### A crystal with the wanted electronic permittivity among crystals that contain oxygen

We search 13 crystals that contain oxygen for one with an electronic permittivity of 7.030, give or take 0.200, running PBE in VASP for one candidate at a time. The table lists the band gap of every candidate, taken from earlier calculations.

| candidate | band gap (eV) |
|---|---|
| Sr2TiPbO6 (Fm-3m) | 1.65 |
| LaAgSO (P4/nmm) | 1.34 |
| SrPbS2O6 (Pm) | 3.66 |
| BeO (zinc blende) | 6.84 |
| Na2LiN3O6 (Imm2) | 2.24 |
| Ba3HfTi2O9 (P-3m1) | 2.13 |
| BaMoO4 (I4_1/a) | 4.01 |
| Ag2CO3 (C2/c) | 1.48 |
| SnPbO2 (R3m) | 1.12 |
| Mg2TiGeO6 (R3) | 3.17 |
| ZrGeO4 (P4/nbm) | 3.47 |
| HfAl2CdO6 (P-3m1) | 1.81 |
| SiGeO4 (P-42_1m) | 2.63 |

Among crystals that contain oxygen, a larger band gap mostly goes with a lower electronic permittivity, according to earlier results. The search uses this to pick candidates.

First candidate: SrPbS2O6. Its electronic permittivity comes out at 3.696.

The result lies below the target. Next is SnPbO2, whose band gap is smaller (1.12 eV), and it yields 10.107.

A straight line through the last two results puts the target at a band gap of about 2.34 eV. Of the candidates left, Na2LiN3O6 comes nearest (2.24 eV) and gives 2.323.

We fit a straight line to the last two results and find a band gap of about 1.56 eV. Among the rest, Ag2CO3 (1.48 eV) is nearest. It gives 4.125.

Since the value is too low, we try LaAgSO, which has a smaller band gap (1.34 eV). Result: 6.967.

That settles it. This crystal is the one sought, found after five runs.